Using LDA in SIESTA 5.4.2, the strain along [110] under uniaxial stress is varied until the Fermi velocity of Ir (fcc) lies within 0.008 ×10⁵ m/s of 8.110 ×10⁵ m/s. The available settings were limited to -0.8, 0, +0.8 and +1.6 %.

Starting at 0 %, the calculation gives 8.246 ×10⁵ m/s.

This is too high, and one run does not show which way to go, so a second run is made at −0.8 %. It gives 8.277 ×10⁵ m/s.

That step was in the wrong direction. On the other side, at +0.8 %, the result is 8.185 ×10⁵ m/s.

From a linear estimate through the last two runs, the target lies near +2.10 %, so the next run is at +1.6 %, the closest setting available. It gives 8.108 ×10⁵ m/s.

With this value inside the tolerance, the search stops after four runs.